Which biaxial strain in the (001) plane gives Ni5Pt2IrSi8 (Pm) a strain normal to the plane of −1.6 %, within 0.2 %? Runs with PBEsol in the unnamed code settle it. Runs are possible only at the following settings: -2.4, -1.2, +1.2 and +2.4 %.

A run at +1.2 % yields −0.8 %. So far the result is too high. Because a crystal that is stretched in a plane usually gets thinner across it, the search moves to +2.4 %, which gives −1.6 %. The result lies within the tolerance, so no further run is needed.